# Tuning the transverse strain of TaNbP2 (Imm2) through the strain along [010] under uniaxial stress

Sought is the strain along [010] under uniaxial stress at which TaNbP2 (Imm2) has a transverse strain of 0.15 % (within 0.03 %). Calculations with PBEsol in VASP are used for this. Runs may be carried out at -1, -0.5, +0.5 and +1 %, and at no other settings.

A starting run at +0.5 % yields -0.16 %. It is known that a crystal that is stretched in one direction usually shrinks across it. With the current value too low, the search was therefore moved to -0.5 %, which gave 0.16 %. The target of 0.15 % is reached within the tolerance. No further settings were tried. An exact 0.15 % would be expected at about -0.469 %, as interpolated between the runs.